Which of 9 crystals that contain potassium has a transverse speed of sound of 2.280 km/s, within 0.020 km/s? To answer this, we calculate the transverse speed of sound of one candidate after another with rev-vdW-DF2 in CP2K 2026.2.

Earlier calculations provide the volume per atom for every candidate. These values are collected below.

| candidate | structure | volume per atom (Å³) |
|---|---|---|
| K3BaSe2Br | P4/mmm | 41.005 |
| K3BaSe2Cl | P4/mmm | 39.605 |
| KF | rock salt | 19.049 |
| K2CuPCl6 | Fm-3m | 23.625 |
| KSnP | P6_3mc | 30.196 |
| K3BaSe2I | P4/mmm | 43.566 |
| K2Pb2SbP | P3m1 | 35.557 |
| K2Sn2SbP | P3m1 | 33.681 |
| K2CuAsCl6 | Fm-3m | 24.799 |

Since earlier results for crystals that contain potassium show that a larger volume per atom mostly accompanies a lower transverse speed of sound, we let the volume per atom guide the choice.

The search starts at K3BaSe2Cl, whose calculated transverse speed of sound is 2.042 km/s.

Since the value is too low, the next candidate should have a smaller volume per atom. We choose K2Sn2SbP (33.681 Å³), which gives 2.001 km/s.

The result for K2Sn2SbP has moved away from the target, contrary to the rule of thumb. Evidently the volume per atom is not all that determines the outcome. The search continues. Since the value is too low, the next candidate should have a smaller volume per atom. We choose K2CuAsCl6 (24.799 Å³), which gives 2.284 km/s.

The result matches the target of 2.280 km/s within the tolerance, so this is the crystal we were looking for.